Target: a uniaxial stress of 2.722 GPa (within 0.300 GPa) for Mn3NiN (Pm-3m). The strain along [001] under uniaxial stress is varied and each setting is calculated with PBEsol in Quantum ESPRESSO. The answer is limited to the computed settings, which are -1.5, -0.75, +0.75 and +1.5 %.

A first calculation at -0.75 % yields -1.953 GPa. So far the value is too low. It is known that more stretching needs more tensile stress. Accordingly +0.75 % is tried next and yields 1.638 GPa. The last two results, joined by a straight line, point to about +1.20 %. At +1.5 %, the nearest setting, the result is 2.814 GPa. The result lies within the tolerance, and the search stops here.